This part of the work searches over pressure for K2SeBr6 (Fm-3m) until its density matches 3.79 g/cm³ to within 0.04 g/cm³, using r2SCAN calculations in GPAW 26.7.0. Runs are only possible at 0, 1, 2 and 3 GPa.

The first run, at 0 GPa, gives 3.67 g/cm³.

Our current value is too low, and pressure raises the density. That tells us which side to search, so the next setting was 2 GPa, giving 4.03 g/cm³.

The linear estimate from the two most recent runs is about 0.7 GPa, so we went to the nearest available setting, 1 GPa. That gives 3.87 g/cm³.

This search finds no suitable setting. The results for 0 GPa and 1 GPa, which are neighbours, enclose 3.79 g/cm³ without either falling inside the tolerance. 1 GPa gets closest, with 3.87 g/cm³, and a linear interpolation suggests about 0.6 GPa would be needed.